Locating a crystal with a specified effective hole mass among crystals of three elements

The aim is to find, among 10 crystals of three elements, one with an effective hole mass of 0.179 mₑ within 0.040 mₑ. Candidates are calculated one by one using r2SCAN+D3(BJ) in GPAW. All structures were first relaxed with PBE and then used unchanged in the calculations.

Each candidate's band gap has already been calculated. The values are summarised in the table below.

| candidate | band gap (eV) |
|---|---|
| K6HgTe4 (P6_3mc) | 1.67 |
| GaAlSb2 (P3m1) | 0.64 |
| BaLiBi (P-62m) | 0.91 |
| GaAlP2 (P3m1) | 1.91 |
| Cu3AgCl4 (P-43m) | 0.72 |
| Ga2AsP (P3m1) | 1.09 |
| Mg4TeSe3 (P-43m) | 2.67 |
| GaBiO3 (R-3c) | 2.79 |
| SrCdF4 (P4/mmm) | 4.57 |
| Na3PS4 (P-42_1c) | 2.65 |

Earlier results for crystals of three elements show that those with a larger band gap mostly have a larger effective hole mass, and this guides the choice of the next candidate.

The calculation for GaBiO3, the first candidate, yields an effective hole mass of 1.020 mₑ. As the value exceeds the target, a crystal with a smaller band gap is chosen next. This is BaLiBi, at 0.91 eV, and the result is 0.205 mₑ. That matches the target within the tolerance, and the search stops.